For AlCuTe2 (I-42d), we look for the strain along [001] under uniaxial stress that gives a volume per atom of 26.86 Å³ within 0.01 Å³. Each run is a calculation with PBEsol in GPAW. Only the settings -2.25, -1.5, -0.75 and 0 % can be used in the calculations.

A first calculation is made at −1.5 %. The result is 26.76 Å³.

Because the current value is too low and stretching a crystal usually gives it more volume, the setting is moved accordingly. The run at 0 % gives 26.86 Å³.

With this value the target of 26.86 Å³ is met within the tolerance, and the search is finished.